**Finding the strain along [001] under uniaxial stress that gives Ni3Sn4 (C2/m) its target mean nearest-neighbour distance**

We want the strain along [001] under uniaxial stress at which the mean nearest-neighbour distance of Ni3Sn4 (C2/m) comes to 2.6114 Å, give or take 0.0008 Å. Calculations with MACE-MPA-0 in MACE 0.3.16 should tell us. For this study, runs are limited to -1.5, -1, -0.5 and 0 %, with nothing in between.

We start at 0 % and get 2.6137 Å. So far the result is too high. We know that stretching a crystal usually moves its atoms apart, so that points to -1 % as the next setting. It gives 2.6061 Å. A linear estimate from the last two points puts the target near -0.30 %, so we run the closest setting, -0.5 %, and get 2.6099 Å. This one does not converge on a setting. The target, 2.6114 Å, lies between what -0.5 % and 0 % give, and both are outside the tolerance. -0.5 % comes closest with 2.6099 Å. Linear interpolation suggests about -0.30 % would hit it.